# Volume per atom of WSiGe (Amm2) against strain along [010] under uniaxial stress, aiming for a target value

The question is at what strain along [010] under uniaxial stress the volume per atom of WSiGe (Amm2) reaches 13.94 Å³, to within 0.01 Å³. It is answered by calculations with AM05 in VASP. We can run at -1, 0, +1 and +2 % and at no other settings.

A first calculation at 0 % comes out at 14.04 Å³. Because stretching a crystal usually gives it more volume, and the current value is too high, −1 % is the setting to try next. It gives 13.94 Å³. That is within the tolerance of the target, so the search stops here after two runs.